Finding the biaxial strain in the (0001) plane that gives MgGeN2 (P3m1) a target in-plane stress

Using PBE in VASP, we seek the biaxial strain in the (0001) plane for which the in-plane stress of MgGeN2 (P3m1) comes to −2.949 GPa, allowing a tolerance of 0.300 GPa. Because the runs could be performed only at -1, -0.5, +0.5 and +1 %, the search for the wanted value is restricted to these settings.

The first run, at +1 %, gives 2.791 GPa.

The value so far was too high. Because more stretching needs more tensile stress, the next run used +0.5 %, which gave 1.447 GPa.

A linear estimate from the last two runs points to about −1.14 %, so we run at −1 %, the closest available setting, and obtain −3.120 GPa.

That is close enough to the target of −2.949 GPa, and the search is complete after three runs.